At which pressure does the electronic permittivity of MgSiAs2 (I-42d) come to 8.646, within 0.004? I settle this with r2SCAN calculations in the unnamed plane-wave code. I can run the calculations only at the following settings: 0, 0.5, 1 and 2 GPa.

I start at 0 GPa. The result is 8.695.

0.5 GPa is my second choice: the first run sat at one end of the available settings and returned a value that was too high, so the remaining options all lie on one side. The run with 0.5 GPa gives 8.669.

From a straight line through the last two results, I expect the target near 0.94 GPa. At 1 GPa, the nearest setting I can use, the result is 8.646.

The result lies within the tolerance. I end the search after three runs.